## Locating, among crystals of space group Cmmm, a crystal of given volume per atom

The question here is which of 13 crystals of space group Cmmm has a volume per atom of 27.17 Å³, to within 0.50 Å³. I calculated the volume per atom of the candidates one after another with PBEsol, using GPAW.

The candidates and their known mean atomic masses are shown in the table below.

| candidate | mean atomic mass (u) |
|---|---|
| Sn4TeSe3 | 104.9 |
| HfSn2Pb3S9 | 88.4 |
| Al4CuPt | 61.1 |
| BaSrHf2O6 | 67.8 |
| MgFeF4 | 26.0 |
| Fe3Co4Pt | 74.8 |
| Fe3Co2Ni | 57.3 |
| Fe2Ni2N | 48.6 |
| LaNbO4 | 49.3 |
| BaCa2Ti3O9 | 33.7 |
| Ti2GeO | 46.1 |
| ZrHfCo4Si4 | 61.8 |
| La2YTaO7 | 60.0 |

Earlier results for crystals of space group Cmmm show that those with a higher mean atomic mass mostly have a larger volume per atom. I used this trend to guide the choice of candidates. The search opened with Fe2Ni2N, which yielded 9.99 Å³. The value falls short of the target. I therefore chose a candidate with a higher mean atomic mass, namely Sn4TeSe3 (104.9 u), and obtained 27.31 Å³. With this result inside the tolerance, I identified this crystal as the one sought.